This exercise finds the strain along [110] under uniaxial stress giving BaClF (P4/nmm) a volume per atom of 24.206 Å³, within 0.007 Å³. All runs are PBE calculations in Quantum ESPRESSO. The choice of settings is limited to -0.5, 0, +0.5 and +1 %.

The search begins at 0 %, with a result of 24.108 Å³. The value so far is too low. Since stretching a crystal usually gives it more volume, the next run uses +1 %. It gives 24.201 Å³. This meets the target of 24.206 Å³ within the tolerance, and the search stops.